We require the biaxial strain in the (100) plane that brings the density of KNaTa2O6 (Amm2) to 6.89 g/cm³ (tolerance 0.03 g/cm³). Runs were made with Quantum ESPRESSO at the PBEsol level. Only the settings -1.5, 0, +1.5 and +3 % are available for calculation.

At 0 % the result is 6.98 g/cm³. The value so far is too high. Since stretching a crystal usually lowers its density, the next setting is +1.5 %, on the side this indicates. It gives 6.82 g/cm³. No available setting is acceptable. The results for 0 % and +1.5 %, adjacent in the range, lie either side of the target of 6.89 g/cm³ but both outside tolerance. +1.5 % gives the nearer value, 6.82 g/cm³, and linear interpolation suggests about +0.8 %.